The aim is to find the strain along [001] under uniaxial stress at which the volume per atom of AlB2AsP2 (I-4m2) reaches 15.05 Å³, within 0.01 Å³. Calculations with PBEsol in Quantum ESPRESSO are used to answer this. At settings other than 0, +0.5, +1 and +1.5 %, no runs could be done.

The first run, at 0 %, gives 14.98 Å³. Up to this point the value was too low. It is known that stretching a crystal usually gives it more volume, so the search moved to +0.5 % and obtained 15.02 Å³. The last two runs give a linear estimate of about +0.88 %. The nearest setting to this is +1 %, where the result is 15.05 Å³. The difference from the target is within the tolerance, and the search was complete after three runs.